To find where the electron affinity of CuCl (P4_2/ncm) equals 3.23 eV within 0.01 eV, we vary the number of layers and calculate each setting with PBE+D3(BJ) in GPAW 26.7.0. We compute this quantity only at 1, 2, 3 and 4 layers.

The first run, at 3 layers, gives 3.49 eV.

This lies above the target, and one point cannot show how the value changes, so a second run follows at 1 layer. It gives 3.24 eV. This run satisfies the tolerance and completes the search.